Finding a crystal with a given maximum zone-centre phonon frequency without LO shift among crystals with the cubic perovskite structure

Among 12 crystals with the cubic perovskite structure, we looked for a maximum zone-centre phonon frequency without LO shift of 117.27 cm⁻¹, within 20.00 cm⁻¹. The maximum zone-centre phonon frequency without LO shift was computed with SevenNet-0 in SevenNet for one candidate at a time.

For each candidate, the bulk modulus is known from earlier calculations, as shown in the following table.

| candidate | bulk modulus (GPa) |
|---|---|
| ScInO3 | 124.4 |
| CsNbSe3 | 57.0 |
| CsTlF3 | 38.7 |
| AlInO3 | 188.2 |
| CsCdF3 | 53.7 |
| BaSnO3 | 135.1 |
| CaNbO3 | 178.6 |
| CsCdI3 | 20.4 |
| BaTiO3 | 160.1 |
| MgTaO3 | 198.1 |
| LiCdF3 | 58.0 |
| CsTlBr3 | 17.3 |

We guided the choice by a trend seen in earlier results for crystals with the cubic perovskite structure. Those with a higher bulk modulus mostly show a higher maximum zone-centre phonon frequency without LO shift.

We began with CsTlF3, which gives 230.14 cm⁻¹. To lower the result, we chose CsTlBr3, whose bulk modulus is lower (17.3 GPa). This gives 111.47 cm⁻¹. It is therefore the crystal we were looking for. The search took two runs.